At what thickness of a film with (10-10) faces does the work function of TiMoN2 (P-3m1) reach 4.089 eV, within 0.003 eV? Calculations with PBE in CP2K 2026.2 are used to answer this. All structures used here had first been relaxed with LDA. Results can be obtained at 4.9, 7.3, 9.7 and 12.2 Å and at no other setting.

The first calculation, at 7.3 Å, yields 4.146 eV. The value exceeds the target. As one run does not reveal the direction, 12.2 Å is tried next, giving 4.090 eV. This falls within the tolerance of the target, so the search ends.